# PtSn (NiAs type): the pressure for a given c-axis thermal expansion coefficient at 300 K

At which pressure does the c-axis thermal expansion coefficient at 300 K of PtSn (NiAs type) reach 6.7 ×10⁻⁶/K, within 0.1 ×10⁻⁶/K? Calculations with PBEsol in VASP answer this. Results can be obtained at 0, 2, 4 and 6 GPa only.

A first calculation at 0 GPa yields 7.4 ×10⁻⁶/K. The first run used an end setting. Its result is too high. So the remaining candidates all lie on one side. The run at 2 GPa comes next. It yields 7.1 ×10⁻⁶/K.

A linear estimate from the last two runs puts the target at about 4.7 GPa. The closest setting on offer is 4 GPa. It gives 6.7 ×10⁻⁶/K. This is within the tolerance of the target. The search ends with three runs in total.